Finding a crystal with the right shear modulus among crystals that contain tantalum

Which of 12 crystals that contain tantalum has a shear modulus of 24 GPa, within 3 GPa? We calculate the shear modulus with MACE-MPA-0 in MACE, one candidate at a time.

Before we start, it helps to look at the volume per atom of each candidate, which is known from earlier calculations.

| candidate | structure | volume per atom (Å³) |
|---|---|---|
| YTaSiGeO8 | I-4m2 | 11.91 |
| LiTa2AgO6 | R3 | 11.91 |
| Ta4GeSnC4 | P3m1 | 15.63 |
| TaNi3CuW | R3m | 12.69 |
| LiTa2AgO6 | R-3 | 11.80 |
| YTaO4 | C2/m | 15.66 |
| NaLiTa2Se6 | Cmmm | 24.04 |
| Ta3NbGa4O16 | I-42m | 12.58 |
| Ti3Ta2CuPt4 | P4mm | 15.64 |
| HfTa3O8 | I4/mmm | 10.55 |
| Ta3Nb3Pb2 | R32 | 19.06 |
| Ta2NbC3 | P-3m1 | 11.27 |

Earlier results for crystals that contain tantalum show that those with a larger volume per atom mostly have a lower shear modulus. We can use this to guide our choice. The first candidate is LiTa2AgO6 (R-3), and its shear modulus comes out as 82 GPa. To bring the value down toward the target, we try YTaO4, with a larger volume per atom of 15.66 Å³. The result is 40 GPa. The result is above the target. Following the rule of thumb, we move to a larger volume per atom and choose Ta3Nb3Pb2 (19.06 Å³), which gives 57 GPa. With Ta3Nb3Pb2, the search moved away from the target despite the rule of thumb. The volume per atom does not decide everything, and we continue. We are above the target, so we go to NaLiTa2Se6, whose volume per atom of 24.04 Å³ is larger. This gives 26 GPa. This is within the tolerance of the target, so this crystal is the one we were looking for.